**A search over pressure for a target lattice parameter a in SiGe (C2/c)**

At which pressure does SiGe (C2/c) reach a lattice parameter a of 7.8877 Å, within 0.0030 Å? We determine this by PBE calculations with VASP 6.6.1. For this question, only the settings 0, 0.5, 1, 1.5 and 2 GPa are open to us in the runs.

We start at 0 GPa and obtain 7.9405 Å. Known from physics: pressure usually shortens the lattice parameters. With the current value too high, the search moves to 1 GPa and obtains 7.9059 Å.

The last two runs, joined by a straight line, point to roughly 1.53 GPa. At 1.5 GPa, the nearest setting available, the result is 7.8894 Å. Since this value is within the tolerance, we stop here, after three runs.